For Hf2CN (R-3m), the biaxial strain in the (11-20) plane is sought that brings the mean nearest-neighbour distance to 2.2846 Å, within 0.0010 Å, using r2SCAN calculations in VASP. No setting other than 0, +1, +2 and +3 % can be run.

The first run, at 0 %, gives 2.2815 Å. It is known that stretching a crystal usually moves its atoms apart. The value so far is too low, so the search continues with +2 %, which yields 2.2934 Å.

The target lies between the results at 0 % and +2 %, so the next run is at +1 %. It gives 2.2871 Å. The settings 0 % and +1 % are neighbours, and the target of 2.2846 Å falls between their results. Neither is within tolerance. The best available is +1 %, with 2.2871 Å. Interpolation between the two suggests about +0.6 %.

All runs described above are listed below in the order they were made.

```
strain (%)  mean nearest-neighbour distance (Å)
0                                        2.2815
2                                        2.2934
1                                        2.2871
```